Wanted is the strain along [0001] under uniaxial stress at which the volume per atom of MnCdSe2 (R-3m) comes to 22.309 Å³, give or take 0.010 Å³. The answer comes from calculations with MACE-MPA-0 in MACE 0.3.16. Runs are possible only at -1.5, -0.75, 0, +0.75 and +1.5 %.

The search begins at 0 %, which gives 22.192 Å³. So far the value is too low. It is known that stretching a crystal usually gives it more volume. This points to +1.5 % as the next setting. The result is 22.303 Å³. The result is close enough to the target. No further runs are needed.